**Screening crystals of space group Imm2 for a target minimum direct gap**

The aim is to identify which of 9 crystals of space group Imm2 has a minimum direct gap of 3.151 eV, within 0.100 eV. The minimum direct gap is calculated for one candidate at a time, using LAK in VASP. All calculations were performed on structures that had been relaxed beforehand with PBEsol.

The following table lists the candidates and their known mean atomic mass.

```
candidate   mean atomic mass (u)
TiSiO4                      23.3
NbVIr2O8                    54.7
Mg2Hg3Se5                  104.5
MgZn2S3                     41.9
Al7As2P3N2                  32.8
Si5Sn                       43.2
Zn3TeSeS                    72.5
NaNO2                       17.2
ScAlInN3                    38.1
```

For crystals of space group Imm2, previous results indicate that the minimum direct gap is mostly smaller where the mean atomic mass is higher. The next candidate is chosen on this basis.

1. Starting with Al7As2P3N2, the result obtained is 0.890 eV.
2. Since the result falls short of the target, the next candidate should have a lower mean atomic mass. NaNO2, at 17.2 u, is selected and yields 3.122 eV.

This crystal meets the criterion, and no further candidates need to be examined.